Search over 11 crystals of space group R-3 for a Debye temperature of 352.7 K, within 5.0 K. Method: PBEsol. Program: the unnamed code. One candidate per run. Mean nearest-neighbour distance for each candidate, from earlier calculations:

\begin{tabular}{lr}
\hline
candidate & mean nearest-neighbour distance (Å) \\
\hline
MnCoF6 & 1.85 \\
CaPbO3 & 2.18 \\
Sr6Li2SbAsO12 & 2.09 \\
La2CoCuO6 & 2.00 \\
Li2NbVO6 & 1.90 \\
AlGaSe3 & 2.51 \\
NiPt3As8 & 2.41 \\
Ni3PtAs8 & 2.38 \\
LuGaO3 & 2.00 \\
La2MnCdO6 & 2.02 \\
CaLa2MnO6 & 2.03 \\
\hline
\end{tabular}

For crystals of space group R-3, earlier results indicate that the Debye temperature is mostly lower where the mean nearest-neighbour distance is larger. The search uses this to decide which candidate to try.

MnCoF6 is calculated first. It gives 422.1 K. The result is above the target. La2CoCuO6 has a larger mean nearest-neighbour distance (2.00 Å) and is tried next. It gives 407.5 K. Too high. Next is a crystal with a larger mean nearest-neighbour distance, Sr6Li2SbAsO12 at 2.09 Å. Result: 448.6 K. The rule of thumb fails for Sr6Li2SbAsO12. Its result lies further from the target. Other things than the mean nearest-neighbour distance matter too. Search continues. Since the result was too high, I moved to a crystal with a larger mean nearest-neighbour distance, CaPbO3 (2.18 Å), and got 355.9 K. This crystal meets the target. Done.